# Tuning the mean nearest-neighbour distance of Ag3Sb (Pmm2) by biaxial strain in the (001) plane

This section determines the biaxial strain in the (001) plane at which the mean nearest-neighbour distance of Ag3Sb (Pmm2) reaches 2.9223 Å, within 0.0007 Å, using PBEsol calculations in SIESTA. Calculations are available only at the settings -0.5, 0, +0.5 and +1 %.

Starting at +0.5 %, the calculation returns 2.9208 Å. It is known that stretching a crystal usually moves its atoms apart. As the result so far is too low, the search moves to +1 %, where the value is 2.9242 Å. No setting in the available range achieves the target of 2.9223 Å within the tolerance. The results for +0.5 % and +1 %, which are neighbours, lie on either side of it. The nearer of the two is +0.5 %, at 2.9208 Å, and a straight line through both results crosses the target at approximately +0.72 %.